A target effective hole mass in crystals that contain cadmium

Here's the question. We have 10 crystals that contain cadmium. Which one has an effective hole mass of 0.205 mₑ, within 0.010 mₑ? We calculate the effective hole mass with GLLB-SC in GPAW 26.7.0, one candidate at a time. Before these runs, the structures had already been relaxed, using PBEsol. We already know the band gap of each candidate from earlier calculations. Here they are.

| candidate | structure | band gap (eV) |
|---|---|---|
| ZnCd2SeS2 | P3m1 | 1.65 |
| Mg5Cd3Se8 | P222 | 3.36 |
| Zn3CdO4 | P-43m | 1.67 |
| MgCd3TeSe3 | P3m1 | 1.60 |
| Cd5Te4Se | I-4 | 1.40 |
| Cd5HgTe5S | Cm | 0.98 |
| ZnCd3Te4 | P3m1 | 1.44 |
| MgCdSeS | R3m | 3.23 |
| Cd6SeS5 | P3m1 | 1.91 |
| CdSe | zinc blende | 1.44 |

In crystals that contain cadmium, earlier results link the two. A larger band gap mostly means a larger effective hole mass. We let that steer the choice. We start with Mg5Cd3Se8. Its effective hole mass comes out at 0.498 mₑ. That's above the target. We go for a smaller band gap: Zn3CdO4, with 1.67 eV. Result: 0.560 mₑ. That's the wrong way for Zn3CdO4, even though the rule of thumb said otherwise. So the band gap isn't everything. The search goes on. Since the result is too high, we turn to a smaller band gap and take Cd5HgTe5S (0.98 eV). It gives 0.199 mₑ. This crystal fits. The search ends here.